Shear modulus as a selection criterion for crystals that contain lead

From a set of 16 crystals that contain lead, a crystal with a shear modulus of 27.02 GPa, allowing a deviation of 2.00 GPa, is to be found. Each candidate is calculated individually in SevenNet at the SevenNet-l3i5 level. The following table lists the formation energy of every candidate, as known from earlier calculations.

```
candidate,formation energy (eV/atom)
Sr2ZrPbO6 (P4/mmm),-2.404
MgCdPb2N4 (I-4),0.370
SiGe2Pb (P-4m2),0.162
Sr2GePbO6 (Fm-3m),-1.903
In2Pb2O5 (Ima2),-1.269
TiPbTeO2 (P4/mmm),-1.280
TiAl2PbO6 (P-3m1),-2.356
Si3Sn2Pb3 (Pm),0.344
Zr3Hf3AlPb (R-3),-0.182
Mn2Cu2PbAs (P4mm),0.135
ZrSn2PbO6 (P4/mmm),-1.466
PtPb2 (P31m),-0.167
TaPb2AsS6 (C2/m),-0.478
Ba2TiPbO6 (Amm2),-2.392
ZnPbPF (P4/nmm),-0.946
BaZr2PbO6 (Amm2),-2.822
```

Among crystals that contain lead, earlier results show that the shear modulus is mostly lower where the formation energy is higher. The candidates are chosen with this in mind.

1. A first calculation is made for TaPb2AsS6, yielding 15.93 GPa.
2. The last result falls short of the target. A candidate with a lower formation energy is therefore calculated: ZnPbPF (−0.946 eV/atom), which yields 13.10 GPa.
3. The result for ZnPbPF moved away from the target, contrary to the rule of thumb, which shows that the formation energy is not the only factor. The search is continued. A lower formation energy is sought in the next candidate because the last result lies below the target. This leads to ZrSn2PbO6, with −1.466 eV/atom, which gives 51.38 GPa.
4. A linear estimate from the last two results places the target near a formation energy of −1.135 eV/atom. The closest remaining candidate is In2Pb2O5, at −1.269 eV/atom, which yields 26.05 GPa.

The target is thereby met within the tolerance, and this crystal is taken as the one looked for.